## A screen of crystals of three elements for a chosen elastic constant C13

Which of 13 crystals of three elements has an elastic constant C13 of 20.20 GPa, within 5.00 GPa? The elastic constant C13 is calculated for one candidate at a time with PET-MAD-S 1.6 in UPET. For each candidate, the mean nearest-neighbour distance is already known from previous calculations and is listed below.

| candidate | mean nearest-neighbour distance (Å) |
|---|---|
| GePb5C4 (R3m) | 2.3487 |
| Ga2SbBr (R-3m) | 2.8813 |
| ZrV3C4 (R-3m) | 2.1328 |
| Si14GeSn (P-42m) | 2.3809 |
| ScCuTe2 (R-3m) | 2.8789 |
| HfSiC2 (P-4m2) | 1.9841 |
| ScHfH4 (R-3m) | 2.0335 |
| TiAg4S4 (I-42m) | 2.4182 |
| ZrHfH4 (R-3m) | 2.0470 |
| B2PN (P-4m2) | 1.7450 |
| Nb4As3C (P3m1) | 2.5053 |
| HfWN2 (P-6m2) | 2.1854 |
| Na2BrN (P-6m2) | 2.4297 |

Among crystals of three elements, a larger mean nearest-neighbour distance has mostly gone with a lower elastic constant C13 in earlier results. This trend guides the choice of candidates.

Starting with B2PN, the calculated elastic constant C13 is 141.17 GPa. Since the value is too high, a candidate with a larger mean nearest-neighbour distance is chosen next. This is Nb4As3C, whose mean nearest-neighbour distance is 2.5053 Å, and its result is 148.42 GPa. The value for Nb4As3C went in the wrong direction, despite what the mean nearest-neighbour distance suggested. The mean nearest-neighbour distance alone does not fix the result, so the search carries on. To bring the value down, the next candidate should have a larger mean nearest-neighbour distance. The choice is Ga2SbBr, at 2.8813 Å, which gives 18.81 GPa. This crystal is the one that was looked for, so the search ends here.